## A screen of crystals that contain ruthenium for a desired density of states near the Fermi level

This section seeks, among 12 crystals that contain ruthenium, a crystal whose density of states near the Fermi level equals 1.541 states/eV per atom to within 0.040 states/eV per atom, with each candidate calculated in turn using AM05 as implemented in Quantum ESPRESSO 7.5. For each of the candidates, the mean nearest-neighbour distance is known from previous calculations, as summarised in the table that follows.

| candidate | structure | mean nearest-neighbour distance (Å) |
|---|---|---|
| IrRuSi2 | P4/mmm | 2.5382 |
| Zr2RuC | P6_3/mmc | 2.4078 |
| Zr2RuN | P6_3/mmc | 2.3868 |
| TaNbRu2 | P4/mmm | 2.6927 |
| PtRu | R-3m | 2.7065 |
| NbRuN2 | P-6m2 | 2.1647 |
| AlRu | CsCl type | 2.5760 |
| NbRuMo2 | P4/mmm | 2.7093 |
| CoRuSi2 | P4/mmm | 2.4278 |
| NbRu | CsCl type | 2.7167 |
| TiNbRu2 | P4/mmm | 2.6490 |
| RuSi | NiAs type | 2.4077 |

For crystals that contain ruthenium, earlier results indicate that a larger mean nearest-neighbour distance mostly comes with a higher density of states near the Fermi level. This relation is used to direct the search.

Starting with NbRuMo2, the calculation gives a density of states near the Fermi level of 1.017 states/eV per atom. Since this is too low, a crystal with a larger mean nearest-neighbour distance is taken next: NbRu, with a mean nearest-neighbour distance of 2.7167 Å, which gives 1.530 states/eV per atom. This crystal thus meets the target of 1.541 states/eV per atom, which concludes the search.